To find which of 12 crystals of space group Pc has a formation energy of -1.8627 eV/atom, within 0.1000 eV/atom, we run MACE-MPA-0 calculations in MACE on one candidate at a time. Each candidate's mean nearest-neighbour distance is known from earlier calculations and is shown below.

| candidate | mean nearest-neighbour distance (Å) |
|---|---|
| Li2GeSnN2O2 | 1.8821 |
| Zn2SiGeAs4 | 2.4256 |
| Y3InO6 | 2.2232 |
| ZrHf3Si4 | 2.5662 |
| HfTiSe4 | 2.6003 |
| Zn2SiGeSb4 | 2.6272 |
| HfGeO4 | 1.8792 |
| Si3Ge3Sn2 | 2.4663 |
| TaNbAsP | 2.5483 |
| In4As3P | 2.6276 |
| Ga2Cu2Te3S | 2.4681 |
| BeAg2SiO4 | 1.8390 |

Earlier results for crystals of space group Pc show that those with a larger mean nearest-neighbour distance mostly have a higher formation energy. We use this to guide the choice. Starting with Zn2SiGeAs4, we get a formation energy of -0.1842 eV/atom. To come down, we choose Li2GeSnN2O2, whose mean nearest-neighbour distance is smaller, at 1.8821 Å. Its result is -1.1218 eV/atom. Since the value is too high, the next candidate has a smaller mean nearest-neighbour distance: BeAg2SiO4 with 1.8390 Å, giving -1.8680 eV/atom. This crystal meets the target within the tolerance, and the search ends after three runs.